### Which of the crystals of space group R3m that contain selenium has the band gap we want

Which of these 9 crystals of space group R3m that contain selenium has a band gap of 0.614 eV, within 0.050 eV? We'll check them one by one, using HSEsol in VASP 6.6.1. The geometries here were relaxed with PBE first. These calculations used them as they were.

Here's the mean atomic mass of each candidate. That part is known already.

```
candidate     mean atomic mass (u)
Zr4SeS7                         56
Hf4SeS7                         85
Zn2TeSe                         84
Zn2SeS                          60
Hg2Pb3Se2S3                    128
Zn3Be2Te3Se2                    75
Hg2TeSe                        152
ZnCd4TeSe4                      96
Cd2TeSe                        108
```

Earlier results on crystals of space group R3m that contain selenium tell us something. Mean atomic masses and band gaps mostly move in opposite directions there. A higher mean atomic mass points to a smaller band gap. That guides the search.

For Hf4SeS7, the band gap is 1.213 eV. That's our starting point. Too high. So next we want a higher mean atomic mass. That's ZnCd4TeSe4, at 96 u. It gives 0.628 eV. That is within the tolerance of the target. So we have found it, after two runs.